Calculations with PBEsol in SIESTA, one candidate at a time, are to find which of 8 crystals of space group P6_3/mcm has a volume per atom of 18.028 Å³ within 0.100 Å³. For all candidates, the mean atomic mass is known in advance:

| candidate | mean atomic mass (u) |
|---|---|
| Ti5Si3 | 40 |
| Hf5Si3 | 122 |
| Sr5Bi3 | 133 |
| Ta5Si3 | 124 |
| Zr3Ti2Si3 | 57 |
| Hf3Ti2Si3 | 89 |
| Nb5Si3 | 69 |
| Ti2Nb3Si3 | 57 |

In crystals of space group P6_3/mcm, as earlier results show, the volume per atom mostly rises with the mean atomic mass, being larger where the mean atomic mass is higher, and the choice follows this. For Hf3Ti2Si3, the first candidate, the volume per atom comes out as 16.699 Å³. This result is too low, so a crystal with a higher mean atomic mass is taken next: Hf5Si3, with a mean atomic mass of 122 u. It gives 18.031 Å³. With this value inside the tolerance, the search is complete after two runs.